# Screening crystals that contain sodium for a given band gap

This section describes a search among 11 crystals that contain sodium for a band gap of 4.6 eV, within a tolerance of 0.2 eV. Each candidate was calculated in turn with PBEsol+D3(BJ) as implemented in GPAW 26.7.0. Before these calculations, the structures were relaxed with a different method, PBE. For all candidates, the mean atomic mass is already known. The values are given in the following table.

```
candidate	structure	mean atomic mass (u)
NaSb	zinc blende	72.38
KNaTe	Pnma	63.23
NaSb	NiAs type	72.38
NaLaSn2O6	Fm-3m	49.53
NaHg	Cmcm	111.79
NaGaCuS3	Imm2	42.07
NaAlSi2O6	C2/c	20.21
Na4Au2SbAs	Amm2	85.32
Na5Sb5P6H2	Cm	50.65
Na4SnS4	P-42_1c	37.66
NaInCuS3	Imm2	49.59
```

In earlier results for crystals that contain sodium, the mean atomic mass and the band gap mostly move in opposite directions, so that a higher mean atomic mass goes with a smaller band gap. We use this to pick candidates.

We started with NaLaSn2O6, which gives 1.2 eV. Since the result is too low, we moved to a lower mean atomic mass and calculated NaAlSi2O6 (20.21 u), obtaining 5.2 eV. The value lies above the target. A crystal with a higher mean atomic mass is therefore next: Na4SnS4, whose mean atomic mass is 37.66 u. It gives 2.0 eV. After three runs, the search was stopped without a match. Read together with the selection rule, the computed values point to a mean atomic mass between 20.21 u and 37.66 u, but none of the remaining candidates lies in that range. Of all results, that of NaAlSi2O6 came closest, at 5.2 eV.